For SiGeC14 (Imm2), the biaxial strain in the (001) plane is sought at which the mean nearest-neighbour distance equals 1.5996 Å within a tolerance of 0.0010 Å. The calculations use PET-OMAD-S in UPET 0.3.1. At settings other than -1.5, 0, +1.5 and +3 %, no runs could be done.

Starting at +3 %, one obtains 1.6090 Å. The current result is too high, and stretching a crystal usually moves its atoms apart. This fixes the side on which the next setting is chosen. At +1.5 % the calculation gives 1.5999 Å. This result is close enough to the target of 1.5996 Å, so the search stops here, after two runs in total.